We want to find the biaxial strain in the (0001) plane at which the mean nearest-neighbour distance of MgZnO2 (P3m1) reaches 1.9803 Å, within 0.0020 Å. To answer this, we run PET-OMat-S calculations in UPET. Keep in mind that runs are possible at -2, -1, 0, +1 and +2 % and at no other settings.

We start with 0 % and obtain 1.9973 Å. We know that stretching a crystal usually moves its atoms apart. With the current value too high, this points to −1 % as the next setting, and the run there gives 1.9894 Å. A straight line through the last two runs reaches the target at about −2.2 %. The nearest setting available is −2 %, which gives 1.9816 Å. That lies close enough to the target of 1.9803 Å, and the search is complete after three runs.